At which pressure does the volume per atom of TiSi2 (Fddd) reach 13.61 Å³, within 0.03 Å³? We answer this with PBEsol calculations in the unnamed code. Only the settings 0, 2, 4 and 6 GPa are available for runs.

Starting at 0 GPa, the calculation gives 13.79 Å³.

Because pressure lowers the volume per atom, a result that is too high points to 2 GPa as the next setting. That run gives 13.61 Å³. With 13.61 Å³ at 2 GPa, the result falls within tolerance, and the search stops after two runs.